### A target minimum optical phonon frequency among crystals of space group R3m

Among 13 crystals of space group R3m, we looked for one with a minimum optical phonon frequency of 64.3 cm⁻¹, allowing 2.0 cm⁻¹, and evaluated the candidates one by one with PET-OMAD-S in UPET. Earlier calculations provide the bulk modulus for the candidates, as summarised in the table.

| candidate | bulk modulus (GPa) |
|---|---|
| In5As2P2N | 65.1 |
| Ga4InAs2P3 | 68.8 |
| KNbO3 | 123.2 |
| BeHg3SeS3 | 58.5 |
| CaZnGaPt | 64.4 |
| TaNb2WC4 | 299.9 |
| TiCdBi2 | 44.2 |
| In2CS | 70.5 |
| Al3Ga2SbAs4 | 60.1 |
| SiSn9 | 42.1 |
| InBSbN | 95.6 |
| In5As3N2 | 69.8 |
| CdSnSb2 | 41.2 |

In earlier results for crystals of space group R3m, the minimum optical phonon frequency was mostly higher where the bulk modulus was higher. The search uses this as a guide. Starting with TaNb2WC4, we obtain 77.1 cm⁻¹. The value is above the target, and the next candidate therefore has a lower bulk modulus. For KNbO3, with 123.2 GPa, the result is 174.5 cm⁻¹. The outcome for KNbO3 runs against the rule of thumb, showing that the bulk modulus does not account for everything. The search continued. Since the result is too high, we chose CdSnSb2, whose bulk modulus is lower at 41.2 GPa, and obtained 30.9 cm⁻¹. Joining the last two results by a straight line suggests a bulk modulus of roughly 60.3 GPa. The closest remaining candidate is Al3Ga2SbAs4, at 60.1 GPa, which yields 39.3 cm⁻¹. A straight line through the last two results puts the target at a bulk modulus of about 116.3 GPa. Of the remaining candidates, InBSbN (95.6 GPa) comes nearest, and it gives 82.2 cm⁻¹. The last two results, taken on a straight line, call for a bulk modulus near 80.8 GPa, and the best match remaining, In2CS with 70.5 GPa, gives 65.5 cm⁻¹. That is close enough to the target, 64.3 cm⁻¹, and the search ends with this crystal after six runs.